Using PBEsol+DMFT in w2dynamics 1.1.5 on the bands of Quantum ESPRESSO 7.5, we calculate the quasiparticle mass enhancement of 10 crystals that contain gallium one at a time until one comes to 1.562, within 0.030. The crystal structures had been relaxed with r2SCAN before these calculations. DMFT describes the paramagnet at 600 K. The following table summarises what earlier calculations tell us about the maximum lasting d-shell moment of each candidate.

```
candidate	max. lasting moment of a d shell (μB)
Li2GaRh (F-43m)	0.01
Ga4FeIr3 (Im-3m)	0.21
Ti3GaN2 (P6_3/mmc)	0.12
AlGaRh2 (Heusler)	0.04
MgCr4Ga (P4/nmm)	1.20
Mg2Ti3GaO8 (R-3m)	0.52
GaCo (CsCl type)	0.20
AlGaRu2 (P4/mmm)	0.15
GaRh (CsCl type)	0.05
ZnCr4Ga (P4/nmm)	0.78
```

Earlier results for crystals that contain gallium show that those with a larger maximum lasting d-shell moment mostly have a larger quasiparticle mass enhancement, and we use this to guide the choice.

For the first candidate, Li2GaRh, the calculation gives 1.055.

Too low, so we move to a larger maximum lasting d-shell moment and try Mg2Ti3GaO8 (0.52 μB). Its result is 2.036.

The straight line through the last two results meets the target at a maximum lasting d-shell moment of about 0.27 μB, so Ga4FeIr3, with 0.21 μB, comes next. It gives 1.202.

After three runs, the search stops without finding the crystal. The rule behind the search places its maximum lasting d-shell moment between 0.21 μB and 0.52 μB, and no candidate left untried has a value there. The nearest we came was Ga4FeIr3, with 1.202.